Among 15 crystals that contain silicon, one with a mean nearest-neighbour distance of 2.552 Å to within 0.040 Å was sought. Candidates were calculated one at a time with PET-MAD-S 1.6 in UPET 0.3.1. Below, the candidates are listed together with their mean atomic mass, which is known beforehand.

```
candidate           mean atomic mass (u)
ZrTi2NbSi4 (Pmmm)                  49.03
SnSiO4 (I-4)                       35.13
Li2ZnSiS4 (I-4)                    29.45
Si11C (Pmm2)                       26.75
Ta2V3Si (P6_3/mmc)                 90.47
CrSi2 (P6_422)                     36.06
Zr2HfNbSi4 (Pmmm)                  70.77
Si7C9 (Pm)                         19.04
Na3SiH7 (P4/mbm)                    9.46
Si9Ge7 (P3m1)                      47.57
Si2GeO6 (C222)                     24.98
HfSi (Cmcm)                       103.29
Si6GePb (P3m1)                     56.04
WSiGe (C2/m)                       94.85
ZrHfTiWSi8 (P2)                    60.51
```

The choice of candidates was guided by earlier results for crystals that contain silicon, in which those with a higher mean atomic mass mostly show a larger mean nearest-neighbour distance.

To begin, Li2ZnSiS4 is taken, giving a mean nearest-neighbour distance of 2.236 Å.

Since the value is below the target, the next choice is Si6GePb, whose mean atomic mass is higher at 56.04 u. The result is 2.404 Å.

Joining the last two results by a straight line gives an estimated mean atomic mass of about 79.46 u, and Zr2HfNbSi4, with 70.77 u, is the closest candidate left. Its result is 2.676 Å.

The linear estimate based on the last two results is a mean atomic mass of about 64.05 u. Of the candidates not yet calculated, ZrHfTiWSi8 (60.51 u) lies nearest and yields 2.574 Å.

This matches 2.552 Å within the tolerance, and the search ends with this crystal.